This search covers 14 crystals of two elements. The target mean nearest-neighbour distance is 1.814 Å, with a tolerance of 0.040 Å. One candidate at a time is calculated with MACE-MPA-0+D3(BJ), using MACE. The table below lists the mean atomic mass of each candidate. These values are already known.

```
candidate    structure  mean atomic mass (u)
AlSe               R3m                    53
CdSe2             Pa-3                    90
CdSe       zinc blende                    96
BaTe         rock salt                   132
Nb2O5           P2_1/m                    38
ZnO              Pm-3n                    41
MgSe       zinc blende                    52
HfSe2           Pca2_1                   112
Bi2Se3            Pnma                   131
PtO2            P6_3mc                    76
InTe          P6_3/mmc                   121
ZnO           P4_2/mnm                    41
B2O3            P3_121                    14
AgI             P4/nmm                   117
```

Earlier results for crystals of two elements show a pattern. Those with a higher mean atomic mass mostly have a larger mean nearest-neighbour distance. This guides our choice among them.

The search begins with HfSe2, which gives 2.619 Å.

The value is too high. We therefore choose a crystal with a lower mean atomic mass. That crystal is MgSe, with 52 u. It gives 2.569 Å.

This is above the target. A lower mean atomic mass should help. Nb2O5 has a mean atomic mass of 38 u, and its result is 1.863 Å.

The result is too high. The search moves to a lower mean atomic mass. The next candidate is B2O3, at 14 u. It yields 1.373 Å.

The guiding rule and the results so far point to a mean atomic mass between 14 u and 38 u. Among the untried candidates, none falls in this interval. The search therefore ends here. Of all the results, Nb2O5's value of 1.863 Å came closest.